**Finding the strain along [010] under uniaxial stress that gives Cs2LiVS4 (Fddd) a chosen volume per atom**

For Cs2LiVS4 (Fddd), the question is at which strain along [010] under uniaxial stress the volume per atom reaches 29.578 Å³, within 0.020 Å³. Calculations with PBEsol in VASP answer it one run at a time. Only the following settings can be computed: -1.2, 0, +1.2 and +2.4 %.

Starting at 0 %, the calculation returns 29.720 Å³. With the current result too high, physics offers a clear hint: stretching a crystal usually gives it more volume. Following that hint, the search moves to -1.2 %, which gives 29.564 Å³. With this, the target of 29.578 Å³ is met within the tolerance, and no further runs are needed.